### Choosing the biaxial strain in the (0001) plane for GaBAsP (R3m) to reach a set minimum direct gap

The target is a minimum direct gap of 0.93 eV for GaBAsP (R3m), to within 0.02 eV. Runs with BEEF-vdW in VASP 6.6.1 at different values of the biaxial strain in the (0001) plane are used to locate it. The available settings for this search are -1.2, 0, +1.2 and +2.4 %, so the answer has to be taken from these alone.

A first calculation at 0 % gives a value of 1.05 eV.

That result is too high. To see which direction lowers it, a second run is made at −1.2 %, giving 1.19 eV.

A straight line through the last two runs reaches the target at about +1.0 %. The nearest available setting is +1.2 %, which gives 0.92 eV.

This lies within the tolerance, which completes the search.